Out of 11 crystals that contain magnesium we seek one whose mean nearest-neighbour distance is 2.007 Å to within 0.030 Å, computing the mean nearest-neighbour distance for one candidate at a time with HISS in the unnamed code. For every candidate, the mean atomic mass is known in advance:

```
candidate,mean atomic mass (u)
MgCuAgSiSe4 (I-4),67
MgBePb2As4 (I-4),93
MgHgTe2 (P-4m2),120
MgSiO3 (Cmcm),20
MgAg2SnTe3S (Cc),97
Mg4ZnNi3O8 (P-6m2),29
MgGeAs2 (I-42d),62
MgZnS2 (P3m1),38
MgGeBi2 (I-42d),129
Mg2Sc6N (Fm-3m),37
MgBeSi2As4 (I-4),49
```

For crystals that contain magnesium, earlier results suggest that the mean atomic mass and the mean nearest-neighbour distance mostly rise together. Candidates with a higher mean atomic mass are therefore expected to have a larger mean nearest-neighbour distance.

1. MgCuAgSiSe4 is calculated first, and its mean nearest-neighbour distance is 2.382 Å.
2. The result lies above the target, which points to a lower mean atomic mass. The next candidate is MgSiO3, with 20 u, and it gives 1.831 Å.
3. From the last two points, a straight line suggests a mean atomic mass of about 35 u. Among those left, Mg2Sc6N is closest at 37 u. Its result is 2.433 Å.
4. The straight line through the two latest results reaches the target at a mean atomic mass near 25 u, so Mg4ZnNi3O8, at 29 u the nearest remaining choice, is calculated next. It gives 2.005 Å.

The deviation is within the tolerance. The crystal sought has therefore been found after four runs.